Tuning the density of CoSi (P2_13) by strain along [111] under uniaxial stress

The question is at which strain along [111] under uniaxial stress the density of CoSi (P2_13) reaches 7.00 g/cm³, within 0.01 g/cm³. I answer it with LDA calculations in GPAW. I can run the calculation at -1, 0, +1 and +2 % and at no other setting.

My first setting was 0 %, which gives 6.97 g/cm³.
The value so far is too low. Since stretching a crystal usually lowers its density, I moved to -1 %, which gave 7.00 g/cm³.
The result is within tolerance of the target, so no further runs are needed. Total: two runs.